**Search over strain along [111] under uniaxial stress for a set uniaxial stress of ErAuSn (half-Heusler)**

The uniaxial stress of ErAuSn (half-Heusler) should come to 0.86 GPa (tolerance 0.20 GPa). The strain along [111] under uniaxial stress is varied, and each setting is calculated with PBEsol in VASP. We can set up runs at -2, -1, +1 and +2 % and at no other setting.

The first setting tried is -2 %, which gives -2.30 GPa.

Current value too low. As more stretching needs more tensile stress, -1 % is the setting to try now. It gives -0.96 GPa.

On a linear estimate the target lies at about +0.4 %. The closest setting that can be run is +1 %: 0.84 GPa.

This meets the target of 0.86 GPa. Search ends.